The target was an in-plane stress of -2.70 GPa for TiWSi4 (F222), within 0.50 GPa, reached by varying the biaxial strain in the (001) plane. The calculations used PBEsol in GPAW. Runs were possible only at -1.6, -0.8, +0.8 and +1.6 %.

The first run, at +1.6 %, gave 4.86 GPa. The last value came out too high. As more stretching needs more tensile stress, the appropriate side was clear, and +0.8 % produced 2.55 GPa. A linear estimate from the last two runs put the target near -1.02 %. The run at -0.8 %, the closest setting available, gave -2.83 GPa. The tolerance was met at this point, and the search for -2.70 GPa was complete.